Biaxial strain in the (001) plane required for a target mean nearest-neighbour distance in Ga2InP3 (Imm2)

At which biaxial strain in the (001) plane does the mean nearest-neighbour distance of Ga2InP3 (Imm2) come to 2.3890 Å, within 0.0010 Å? Calculations with PBEsol in CP2K answer this. Only the settings -2, -1, 0, +1 and +2 % can be used for the calculations.

The first run, at +1 %, gives 2.3955 Å. So far the result is too high. It is known that stretching a crystal usually moves its atoms apart, and this points to -1 % as the next setting. That run gives 2.3817 Å. The straight line through the last two points crosses the target at about +0.1 %. Running at 0 %, the closest available setting, gives 2.3893 Å. This is within the tolerance, so the search ends here after three runs.